### Adjusting the biaxial strain in the (001) plane to reach a target mean nearest-neighbour distance in Co2AuBiO4 (C2/m)

The task was to determine the biaxial strain in the (001) plane that brings the mean nearest-neighbour distance of Co2AuBiO4 (C2/m) to 1.9918 Å within 0.0008 Å. I used PBEsol in VASP for this. Only the settings -3, -2, -1 and 0 % can be run, and no values in between.

At 0 %, the first calculation gave 2.0079 Å. With the result too high, I relied on the fact that stretching a crystal usually moves its atoms apart. That points towards -2 %, which gave 2.0017 Å.

Since the last step helped but did not go far enough, I continued to -3 %, which gave 1.9922 Å. As this is within the tolerance, no further runs were needed. The search took three runs in total.

All runs referred to so far appear in the table below, in the sequence in which they were performed.

| strain (%) | mean nearest-neighbour distance (Å) |
|---|---|
| 0 | 2.0079 |
| -2 | 2.0017 |
| -3 | 1.9922 |